**Minimum direct gap among crystals that contain indium**

Which of these 12 crystals that contain indium has a minimum direct gap of 1.682 eV, within 0.080 eV? Each candidate is calculated in turn, with r2SCAN in VASP 6.6.1. The table lists the volume per atom of each candidate. The values come from earlier calculations.

| candidate | volume per atom (Å³) |
|---|---|
| AlIn2Sb3 (I-4m2) | 33.2 |
| In2O3 (R-3) | 13.5 |
| AlInAg2Te4 (I-4) | 32.3 |
| Ba2In2O5 (Ima2) | 17.1 |
| GaIn5P6 (P3m1) | 24.8 |
| In2AsP (Pm) | 27.1 |
| AlGa2In2As5 (Cm) | 24.9 |
| AlIn5P6 (Cm) | 24.8 |
| YSc2In3N6 (Cm) | 12.6 |
| AlIn3O6 (R3) | 11.6 |
| Sc2AlInN4 (P2/m) | 11.0 |
| Al2GaInO6 (Cm) | 10.8 |

The choice rests on earlier results for crystals that contain indium. In these, the minimum direct gap mostly falls as the volume per atom rises.

1. The search begins with GaIn5P6, whose minimum direct gap is 0.834 eV.
2. The result is below the target. So the next pick is Ba2In2O5, with a smaller volume per atom of 17.1 Å³. It gives 1.394 eV.
3. The last two results define a straight line. It meets the target near a volume per atom of 13.1 Å³. Closest left: In2O3, at 13.5 Å³, giving 1.798 eV.

The search ends without a match. The results so far and the search rule place the wanted volume per atom between 13.5 Å³ and 17.1 Å³. No untried candidate has a volume per atom in that range. The closest result was that of In2O3, at 1.798 eV.